We want the biaxial strain in the (0001) plane that brings the birefringence of ZrSi2N4 (R3m) to 0.2130. A deviation of up to 0.0100 is accepted. The runs use r2SCAN, in the unnamed plane-wave code. The structures were relaxed beforehand with PBEsol. Only a fixed set of settings is allowed: 0, +1.2, +2.4 and +3.6 %.

A first calculation at 0 % gives 0.2426. The first setting was the outermost one available. Its value was too high. So the remaining choices all lie on one side. We try +2.4 % next and obtain 0.1025. The runs at 0 % and +2.4 % lie on either side of the target. A run at +1.2 %, in between, gives 0.2087. The target is met, so the search finishes.